# Tuning the distance to the site's neighbours of ZrHf2Te2Se4 (C2/m) through the share of Se replaced by Sb

Our aim is to find the share of Se replaced by Sb at which ZrHf2Te2Se4 (C2/m) has a distance to the site's neighbours of 2.7601 Å, within 0.0400 Å. To this end we carry out a series of PBE+D3(BJ) calculations in VASP 6.6.1. We should keep in mind that runs are possible only at 0, 8.33, 12.5 and 25 %.

At 0 %, the first calculation gives a value of 2.6685 Å. A value that is too low at an end of the range tells us which way to go, since settings exist on one side only. The next step is 8.33 %, and this run gives 2.8829 Å. The search ends without a setting that hits the target. The results for the neighbouring settings 0 % and 8.33 % bracket 2.7601 Å, but neither lies within the tolerance. Interpolating linearly between them, the target would be reached at about 3.6 %, while the closest actual result is that of 0 %, 2.6685 Å.